The task is to find, among 13 crystals with the Heusler structure, a crystal whose maximum zone-centre phonon frequency without LO shift is 239 cm⁻¹ to within 5 cm⁻¹. I run EAM calculations in LAMMPS 22 Jul 2025 for one candidate after another. I do not need to calculate the mean atomic mass. It is known for all candidates and listed here.

```
candidate,mean atomic mass (u)
TaFe2W,119.1
FePd2Pt,115.9
TiTaCu2,89.0
CuAgPt2,140.4
AlNi2W,82.1
FeCoNi2,58.0
Al2CoPt,77.0
TiNi2Pt,90.1
CuAgPd2,96.1
TiCu2Ag,70.7
FeNi2Pt,92.1
AgAuPd2,129.4
CuAgAu2,141.3
```

For crystals with the Heusler structure, earlier results suggest that the maximum zone-centre phonon frequency without LO shift is mostly lower where the mean atomic mass is higher. I let this guide the search.

1. I start with CuAgPd2, whose maximum zone-centre phonon frequency without LO shift comes out as 186 cm⁻¹.
2. The value falls short of the target, so I move to TiCu2Ag, whose mean atomic mass of 70.7 u is lower. The calculation gives 237 cm⁻¹.

This is the crystal I was looking for, so the search ends here.